We search 11 crystals that contain scandium for a band gap of 4.55 eV, allowing 0.10 eV. The band gap of each candidate is computed separately with PBEsol+U in SIESTA. The crystal structures had been relaxed with PBEsol before these calculations.

The following table gives the known mean atomic mass for all candidates.

| candidate | mean atomic mass (u) |
|---|---|
| Sc3PO7 (R3m) | 25.26 |
| KScTi2O6 (Pmm2) | 27.58 |
| ScAlCu2O4 (C2/m) | 32.88 |
| ScNbO4 (P2_1) | 33.64 |
| ScInCu2O4 (C2/m) | 43.86 |
| ScCrFeCoO6 (R3) | 30.77 |
| ScFeBi2O6 (R3) | 61.48 |
| YScAl2O6 (I-42m) | 28.38 |
| ScGaCu2O4 (C2/m) | 38.22 |
| ScGa3Cu4O8 (P-3m1) | 39.77 |
| ScIn2Cu3O6 (C2/m) | 46.77 |

The choice is guided by earlier results for crystals that contain scandium: where the mean atomic mass is higher, the band gap is mostly smaller.

We begin with ScCrFeCoO6, which gives 0.00 eV.

Too low. The next choice is KScTi2O6, whose mean atomic mass of 27.58 u is lower, and its result is 3.42 eV.

The straight line through the last two results reaches the target at a mean atomic mass of about 26.53 u. Next is Sc3PO7, whose mean atomic mass of 25.26 u is nearest, and the result is 4.61 eV.

This is within the tolerance, so this crystal is the one sought.